**Finding a crystal with a given density among crystals of two elements**

This record follows a search through 12 crystals of two elements for a density of 14.0 g/cm³, within 0.4 g/cm³. Each candidate is calculated in turn with r2SCAN, using the unnamed code. Each candidate's mean atomic mass is known in advance and appears in the table below.

```
candidate   structure  mean atomic mass (u)
Pt2Ge           P-62m                   154
Sc2Al          I4/mmm                    39
BaAu2          P6/mmm                   177
CdO         rock salt                    64
MgH          P6_3/mmc                    13
As2S         I4_1/amd                    61
W3Si            Im-3m                   145
SiSb2        P4_2/nmc                    91
CoHg3      Cu3Au type                   165
MoGe2          I4/mmm                    80
NiGe             R-3m                    66
TiCo             R-3m                    53
```

In earlier results for crystals of two elements, the density was mostly higher when the mean atomic mass was higher. The next candidate is chosen with this in mind.

For the first candidate, Pt2Ge, the density comes out as 16.6 g/cm³. The value is too high, which points to a lower mean atomic mass. The next choice, SiSb2 at 91 u, yields 5.4 g/cm³. A straight line through the last two results puts the target at a mean atomic mass of about 139 u. Of the remaining candidates, W3Si comes nearest (145 u), and it gives 13.9 g/cm³. This crystal is the one the search was for. It took three runs to find it.